The target is a minimum direct gap of 2.419 eV, within 0.200 eV. There are 8 crystals of space group P2/m to choose from. Candidates are calculated one by one, using HSE06@PBE in GPAW. The geometries were not relaxed in this step. They had been relaxed with PBE+D3(BJ) before. Each candidate comes with a known mean atomic mass. The values are listed here.

| candidate | mean atomic mass (u) |
|---|---|
| CaCdI4 | 110.0 |
| Ga2Te2ICl | 92.8 |
| LiGaH4O4 | 14.5 |
| CaCdCl4 | 49.0 |
| BiSbTeSe2 | 123.3 |
| TaSbBr8 | 94.2 |
| MgCdCl4 | 46.4 |
| CaCdBr4 | 78.7 |

Among crystals of space group P2/m, a higher mean atomic mass mostly goes with a smaller minimum direct gap. Earlier results show this. We use it to pick the next candidate.

First comes TaSbBr8. Its result is 1.223 eV.

That is too low. So the next crystal should have a lower mean atomic mass. The choice is CaCdBr4, with a mean atomic mass of 78.7 u. It gives 4.135 eV.

Draw a straight line through the last two results. It reaches the target near a mean atomic mass of 87.8 u. The closest remaining candidate is Ga2Te2ICl, with 92.8 u. Its result is 2.391 eV.

The value lies within the tolerance. The crystal we wanted has been found.